At which pressure does NbRu (P4/mmm) have a density of 10.47 g/cm³, within 0.01 g/cm³? This is determined with PBEsol calculations in the unnamed plane-wave code. The answer must come from runs at -2, -1, 0, 0.3, 0.7, 1.5, 3, 5, 7.5 and 10 GPa, since these are the only settings that can be computed.

Starting at −2 GPa gives 10.33 g/cm³. The current value is too low, and pressure raises the density. The search therefore moves to 0 GPa. The result there is 10.41 g/cm³. A straight-line estimate gives about 1.50 GPa. The nearest setting, 1.5 GPa, yields 10.47 g/cm³. The search ends at 1.5 GPa: 10.47 g/cm³ meets 10.47 g/cm³, after three runs.